We want the share of Si replaced by Sn that brings the density of SiGe (zinc blende) to 5.27 g/cm³, with a tolerance of 0.07 g/cm³. To find it, we run calculations with SevenNet-0 in SevenNet at several settings. Only the settings 0, 25, 50, 75 and 100 % are open to us, so we work with these.

As a starting point we take 25 %, which gives 4.38 g/cm³.
Too low so far. To see which way the value moves, we make a second run at 50 %, which gives 4.77 g/cm³.
A linear estimate from the last two runs puts the target at roughly 82 %. The nearest setting we can use is 75 %, which gives 5.05 g/cm³.
Using a linear estimate through the last two points gives about 95 %. The nearest setting is 100 %, and there the value is 5.30 g/cm³.
That is close enough to the target of 5.27 g/cm³, and we can stop.